For GeFe2O4 (spinel), the pressure is to be found at which the volume per atom equals 10.270 Å³ within 0.060 Å³. Runs are made with PBE in the unnamed code. The available settings are restricted to 0, 3, 6 and 12 GPa.

The initial run is carried out at 0 GPa and gives 10.787 Å³. Because pressure lowers the volume per atom, a value that is too high indicates on which side the search should continue. Accordingly, 3 GPa is tried next, and 10.609 Å³ is obtained. From a straight line through the two latest points, the target is expected at about 8.7 GPa. A run at 6 GPa, the nearest possible setting, gives 10.446 Å³. A linear estimate from the last two results places the target near 9.2 GPa. The closest setting available is 12 GPa, which yields 10.155 Å³. Between the neighbouring settings 6 GPa and 12 GPa no further setting is available, and the target of 10.270 Å³ falls between their results. Neither result is within the tolerance. The best approximation is 10.155 Å³, obtained at 12 GPa. By interpolation along a straight line, the target would be reached at about 9.6 GPa.